The search varies the pressure until the change in volume per atom of TiRuS4 (Cmmm) matches -8.183 % within 0.300 %, using PET-OMat-S in UPET. Runs are possible at 2.5, 5, 7.5 and 10 GPa only.

The search begins at 2.5 GPa, which yields -2.474 %.
The first result, from a setting at the end of the range, lies above the target. The remaining settings all lie on one side, and the search picks 5 GPa from them. This run returns -4.501 %.
A straight line through the two latest results meets the target near 9.5 GPa. The closest available setting is 10 GPa, which gives -7.988 %.
This result is close enough to -8.183 %, and the search ends after three runs.